Which of 13 sulfur vacancies has a defect formation energy of 1.87 eV, within 0.07 eV? The defect formation energy is calculated for one candidate at a time with PBE+D3(BJ) in VASP.

Earlier calculations give the following maximum shifts of a host atom for the candidates.

```
candidate   crystal structure                                                               defect  max. shift of a host atom (Å)
TiS2                CdI2 type  S vacancy, +3% biaxial strain in the (0001) plane, cell of 26 atoms                            0.3
NbMo3SeS7                P3m1                            S vacancy (site 3 of 7), cell of 35 atoms                            0.1
TaNb3S8                  P2/m                            S vacancy (site 1 of 4), cell of 23 atoms                            0.3
W2MoTeS5                   Cm                            S vacancy (site 2 of 5), cell of 26 atoms                            0.1
GaIn3Se2S2                R3m                            S vacancy (site 2 of 2), cell of 31 atoms                            0.2
Nb2SeS3                 P-6m2                            S vacancy (site 2 of 3), cell of 35 atoms                            0.6
Sb2S3                    R-3m                            S vacancy (3-fold site), cell of 34 atoms                            0.1
MoSeS                    P3m1                            S vacancy (site 4 of 4), cell of 35 atoms                            0.1
Hf2Pt2SeS7                 Cm                            S vacancy (site 3 of 7), cell of 23 atoms                            0.7
TiSnS4                  P-3m1                           S vacancy (next to 3 Ti), cell of 23 atoms                            0.3
ZrSnSeS3                 P3m1                            S vacancy (site 1 of 3), cell of 23 atoms                            0.7
HfSn3SeS7                P3m1                            S vacancy (site 3 of 7), cell of 35 atoms                            0.7
WMo3S8                   Pmm2                            S vacancy (site 2 of 4), cell of 23 atoms                            0.0
```

Candidates are selected according to a trend among sulfur vacancies: earlier results show that a larger maximum shift of a host atom mostly goes with a lower defect formation energy. Calculation begins with the S vacancy in TaNb3S8, whose defect formation energy is 3.11 eV. To lower the result, the S vacancy in Hf2Pt2SeS7, with a larger maximum shift of a host atom of 0.7 Å, is calculated next: 1.94 eV. This crystal is therefore the one sought, and the search ends.